The band gap of 8 crystals that contain zirconium is calculated one by one with RPBE in SIESTA until one comes within 0.100 eV of 0.632 eV. The table below collects the mean nearest-neighbour distance of the candidates, as found in earlier calculations.

```
candidate,mean nearest-neighbour distance (Å)
Ba2SrZr3O9 (P-3m1),2.30
ZrHfSi2 (Pmmm),2.73
LiZrHfBiO6 (I-4),2.18
ZrSn3S8 (R-3m),2.62
ZrTa3Si4 (Pm),2.54
ZrNb3Si4 (Pm),2.55
ZrTa (Cmmm),2.97
BaSrZr2O6 (Amm2),2.25
```

Since earlier results for crystals that contain zirconium show that those with a larger mean nearest-neighbour distance mostly have a smaller band gap, the mean nearest-neighbour distance of each candidate offered a guide to where its band gap would lie.

Starting with ZrTa, the calculation gives 0.000 eV. With the value too low, a candidate with a smaller mean nearest-neighbour distance follows. ZrSn3S8, whose mean nearest-neighbour distance is 2.62 Å, gives 0.659 eV. With this, the search has found the crystal it was looking for after two runs.